Goal: a mean nearest-neighbour distance of 3.3155 Å ± 0.0200 Å among 11 crystals of the NiAs type that contain tellurium. Candidates are calculated one by one (PBE, CP2K). Already available for all candidates is the mean atomic mass:

```
candidate  mean atomic mass (u)
InTe                     121.21
NiTe                      93.15
TiTe                      87.73
LuTe                     151.28
CoTe                      93.27
ScTe                      86.28
ZnTe                      96.49
PbTe                     167.40
CrTe                      89.80
MnTe                      91.27
CdTe                     120.00
```

Earlier results for crystals of the NiAs type that contain tellurium show that those with a higher mean atomic mass mostly have a larger mean nearest-neighbour distance. This guides the choice.

For CoTe, tried first, the mean nearest-neighbour distance comes out at 2.6443 Å.

Too low. Next is PbTe, whose mean atomic mass is higher (167.40 u). Result: 3.3081 Å.

PbTe gives 3.3081 Å and meets the target. Total: two runs.